## Tuning the in-plane stress of RuOsB4 (Pmm2) through the biaxial strain in the (001) plane

Which biaxial strain in the (001) plane brings the in-plane stress of RuOsB4 (Pmm2) to 6.9 GPa, give or take 1.0 GPa? The answer comes from r2SCAN calculations in the unnamed code. No values are stored for settings other than -2, -1, +1 and +2 %.

At -2 %, the starting run gives -14.9 GPa. So far the result is too low, and more stretching needs more tensile stress. This points to +1 % as the next setting. It gives 6.4 GPa. Since this lies within the tolerance of the target, no further runs are needed.